A minimum direct gap of 1.13 eV, within 0.20 eV, is sought among 13 crystals that contain silicon. For this purpose, the candidates are calculated individually with SIESTA at the PBEsol+D3 level.

Values of mean nearest-neighbour distance from earlier calculations are given below for all candidates.

```
candidate	structure	mean nearest-neighbour distance (Å)
Si2GeO6	C222	1.6385
SiGeO4	Cmmm	1.8093
SrSiO3	cubic perovskite	1.9767
SiC	zinc blende	1.8913
Na2SiO3	Cmc2_1	1.8449
BaGaSiH	P3m1	2.1260
K2SiF6	Fm-3m	1.9583
Si2PbC3	P3m1	1.9329
SiGe3O8	C2/m	1.8326
SiO2	I4_1/amd	1.7647
Si4GeC5	R3m	1.8997
CaSi2O5	C2/c	1.7379
Si2N2O	Cmc2_1	1.6771
```

Earlier results for crystals that contain silicon show that those with a larger mean nearest-neighbour distance mostly have a smaller minimum direct gap. This was used to guide the choice of candidates. The search is started with Si2N2O, which gives 5.31 eV. As the value exceeds the target, a candidate with a larger mean nearest-neighbour distance is chosen, namely SrSiO3 (1.9767 Å), which yields 3.59 eV. With the result above the target, BaGaSiH is selected next for its larger mean nearest-neighbour distance of 2.1260 Å. This yields 0.84 eV. The search for a crystal with 1.13 eV was ended after three runs. The results indicate that such a crystal should have a mean nearest-neighbour distance between 1.9767 Å and 2.1260 Å, yet the untried candidates all lie outside this range. The closest result is that of BaGaSiH, 0.84 eV.